Calculations with PBE in Quantum ESPRESSO are used to determine the pressure at which the lattice parameter b of GeSiC2 (C2/m) equals 2.765 Å, within 0.002 Å. It is assumed that runs are possible at 0, 1.5, 3 and 6 GPa and at no other settings.

A first run is made at 6 GPa, and a value of 2.736 Å is obtained. The next setting is fixed by the observation that pressure usually shortens the lattice parameters. As the present value is too low, the run is made at 1.5 GPa. It gives 2.766 Å. This is within the tolerance, and the search is ended.